Target: a band gap of 6.49 eV for LaCl3 (P6_3/m), within 0.01 eV. Setting varied: biaxial strain in the (0001) plane. Method: HSE06@PBE in GPAW 26.7.0. The crystal structures were relaxed with PBE before these calculations. The data set covers 0, +1.2, +2.4 and +3.6 % and no other settings.

We start at +3.6 %. This gives 6.30 eV. At the end setting of the first run, the value was too low. So the search can only move one way. +2.4 % comes next, with a result of 6.38 eV.

A straight line through the last two runs reaches the target at about +0.7 %. The nearest available setting is +1.2 %. It gives 6.49 eV. The target is met within the tolerance. The search ends after three runs.